Target: a volume per atom of 22.4 Å³, within 0.3 Å³. The candidates are 12 crystals that contain bromine. Their volume per atom is calculated one by one with GFN1-xTB in tblite.

For all candidates, the mean atomic mass is known in advance. The values follow.

```
candidate         mean atomic mass (u)
LiAg3Br4 (C2/m)                  81.27
Cu3I2Br (Imm2)                   87.39
CuAg3Br4 (P-43m)                 88.35
Ag2IBr (P4/nmm)                 105.64
AgBr (rock salt)                 93.89
Cu3AgBr4 (Pm-3m)                 77.27
NaAg4Br5 (C2/m)                  85.40
Ag2IBr (Imm2)                   105.64
Cu5Br4F (I4/mmm)                 65.63
Ag2IBr (P4/mmm)                 105.64
CuAgBr2 (P3m1)                   82.81
Ag2BrCl (P-4m2)                  82.77
```

The candidates are crystals that contain bromine. For such crystals that contain bromine, earlier results link a higher mean atomic mass with a larger volume per atom in most cases. The choice relies on this link. A first calculation for Ag2BrCl gives 29.6 Å³. This lies above the target. The search moves to a lower mean atomic mass. The candidate is Cu5Br4F (65.63 u), and it gives 19.6 Å³. Too low. The next pick is Cu3AgBr4, whose mean atomic mass is higher, at 77.27 u. The result is 21.4 Å³. The result is too low. Next comes LiAg3Br4, with a higher mean atomic mass of 81.27 u. Its value is 23.5 Å³. In total, four runs were made. None produced the wanted crystal. Judging by the results and the guiding rule, the mean atomic mass sought lies between 77.27 u and 81.27 u. No remaining candidate has a mean atomic mass in that span. The closest value, 21.4 Å³, belongs to Cu3AgBr4.